To find which of 14 films with (11-20) faces has an ionisation energy within 0.07 eV of 5.28 eV, I calculated the candidates in turn with PBEsol, using VASP.

Earlier calculations give the band gap for each candidate, as follows:

```
candidate,crystal structure,film,band gap (eV)
Zn2TeS(11-20),P3m1,4.0 Å,2.935
Ga2AsN(11-20),P3m1,7.2 Å,0.748
BaSrO2(11-20),P-6m2,3.6 Å,1.025
AlIn4As5(11-20),R3m,8.5 Å,1.012
Zn3BeSeS3(11-20),P3m1,9.4 Å,2.502
GaAlSb2(11-20),R3m,13.0 Å,0.518
AlBPN(11-20),P3m1,6.3 Å,1.813
PbS(11-20),NiAs type,8.1 Å,0.851
MgZnCd2O4(11-20),P3m1,8.5 Å,0.822
SiGe2Pb(11-20),R3m,4.2 Å,0.279
ZnCdHgSe3(11-20),P3m1,8.4 Å,1.145
La2SeO2(11-20),P-3m1,4.0 Å,2.502
VInC2(11-20),R3m,8.5 Å,0.160
YAl2InN4(11-20),R3m,7.8 Å,0.812
```

For films with (11-20) faces, previous results suggest that a larger band gap tends to mean a higher ionisation energy, and I picked candidates accordingly. I began with SiGe2Pb(11-20) and found an ionisation energy of 4.70 eV. As the last result was too low, the search moved to a larger band gap and took YAl2InN4(11-20) (0.812 eV), giving 4.01 eV. YAl2InN4(11-20) went the wrong way, contrary to what I expected from its band gap. So band gap is only part of the picture, and I continued. As the last result was too low, the search moved to a larger band gap and took Zn3BeSeS3(11-20) (2.502 eV), giving 5.80 eV. Joining the last two results with a straight line, I expected the target at a band gap of roughly 2.011 eV. So I took AlBPN(11-20) (1.813 eV) and got 5.30 eV. So this one fits, and I did not need to look further.